The density of HfS2 (CdI2 type) should come to 6.39 g/cm³ (tolerance 0.03 g/cm³). The biaxial strain in the (0001) plane is varied, and each setting is calculated with PBE+D3(BJ) in GPAW. We can set up runs at -3, -1.5, 0, +1.5 and +3 % and at no other setting.

Starting at +3 %, the calculation gives 5.95 g/cm³.

Stretching a crystal usually lowers its density. With the value too low, that points to 0 % as the next setting. Result: 6.23 g/cm³.

Drawing a straight line through the two latest results points to roughly -1.7 %. At -1.5 %, the nearest setting, the value is 6.38 g/cm³.

Close enough to 6.39 g/cm³. Stopped after three runs.

Below are the runs, in the order they were done.

\begin{tabular}{lr}
\hline
strain (\%) & density (g/cm³) \\
\hline
3 & 5.95 \\
0 & 6.23 \\
-1.5 & 6.38 \\
\hline
\end{tabular}